The task was to find, by calculation with r2SCAN in the unnamed plane-wave code, the share of Zn replaced by Cd at which Zn4SeS3 (Amm2) has a lattice parameter c of 11.18 Å within 0.05 Å. Keep in mind that we can run it at 0, 25, 50, 75 and 100 %, and at no other setting.

At 0 %, the first calculation gave 10.92 Å.

Next comes 50 %, with a result of 11.53 Å. The reason for this choice is that the first run, at an end of the available settings, gave a value that was too low, which leaves only one side open.

A linear estimate from the last two runs gives about 21 %. The next run was therefore at 25 %, the nearest available setting, with a result of 11.19 Å.

This result is close enough to 11.18 Å, so no further runs are needed. The search took three runs in total.